Setting the effective electron mass of ZrHfSn2S8 (Pm) through the biaxial strain in the (001) plane

The goal is an effective electron mass of 0.671 mₑ for ZrHfSn2S8 (Pm), within 0.008 mₑ. We look for the biaxial strain in the (001) plane that gives it. The runs use PBE+D3(BJ) in the unnamed code. Nothing between the listed points is computed. The available settings are -2, -1, 0, +1 and +2 %.

At 0 %, the first run gives 0.743 mₑ. We are above the target. To learn which way to move, we run at −2 %. The result is 0.672 mₑ. This is close enough to 0.671 mₑ. We are done, after two runs.